# Identifying, among crystals of space group P2_1/m, a crystal with the required band gap

To identify, among 13 crystals of space group P2_1/m, a crystal with a band gap of 3.808 eV to within 0.100 eV, r2SCAN+D3(BJ) calculations in VASP are carried out for one candidate after another.

The candidates, together with their mean atomic mass, already known, are set out below.

| candidate | mean atomic mass (u) |
|---|---|
| W2Se3S | 106.1 |
| HfSeS | 96.5 |
| TiTe3 | 107.7 |
| TiS3 | 36.0 |
| Hg2SeS | 128.1 |
| WMoSe3S | 91.5 |
| BiSbTe2Se | 133.0 |
| H6C6Br3N | 20.7 |
| NbBiTe4 | 135.4 |
| TiSe3 | 71.2 |
| SbAsO4 | 43.4 |
| ReMoSe4 | 99.7 |
| SbAsS2I2 | 85.8 |

Among crystals of space group P2_1/m, a higher mean atomic mass has generally gone together with a smaller band gap in earlier results. The search makes use of this.

For WMoSe3S, the first crystal calculated, the band gap is 0.994 eV.

Being too low, the result points towards a lower mean atomic mass. The choice falls on H6C6Br3N (20.7 u), which gives 3.741 eV.

This crystal therefore meets the requirement, and the search is complete.